For Cd2SeS (P3m1), we want the biaxial strain in the (10-10) plane at which its density equals 4.969 g/cm³ within 0.007 g/cm³. Runs with PBE in VASP 6.6.1 settle this. The settings available for the runs were 0, +0.8, +1.6 and +2.4 %, and no others.

At 0 %, the first calculation gives 4.992 g/cm³. The value so far is too high. Since stretching a crystal usually lowers its density, the next setting should lie on the side that corrects this, so we try +1.6 %, which gives 4.918 g/cm³. From the last two runs, a linear estimate gives about +0.50 %. We take the nearest available setting, +0.8 %, and obtain 4.955 g/cm³. Between the neighbouring settings 0 % and +0.8 %, the result passes from one side of 4.969 g/cm³ to the other, yet neither value is within the tolerance. We therefore keep +0.8 %, which gives 4.955 g/cm³. A straight line through the two results suggests that the target would be met at about +0.50 %.